The aim is to find the pressure at which Sb4Te3Se3 (C2/m) has a lattice parameter c of 6.885 Å, to within 0.010 Å. The runs use LDA in CP2K. Calculations can be done at 0, 1.5, 3 and 6 GPa and at no other setting.

We start at 0 GPa and get 7.117 Å. The value so far is too high. Since pressure usually shortens the lattice parameters, the next setting to try is 3 GPa. It gives 7.008 Å. A straight line through the last two runs reaches the target at about 6.4 GPa. The nearest available setting is 6 GPa, which gives 6.883 Å. That is within the tolerance, so the search stops here.